Tuning Cs2NaInI6 (P4/mmm) to a set density through the pressure

This entry searches for the pressure at which Cs2NaInI6 (P4/mmm) has a density of 4.74 g/cm³, within 0.02 g/cm³. All runs use PBEsol in VASP. Runs are available only at 0, 0.5, 1 and 1.5 GPa.

The first run is at 0 GPa. It gives 4.46 g/cm³. The value is too low, and pressure raises the density. So 0.5 GPa comes next. It gives 4.61 g/cm³. A linear estimate from the last two runs puts the target at about 0.93 GPa. The next run is at 1 GPa, the nearest setting. Result: 4.74 g/cm³. That is close enough to 4.74 g/cm³. Search done after three runs.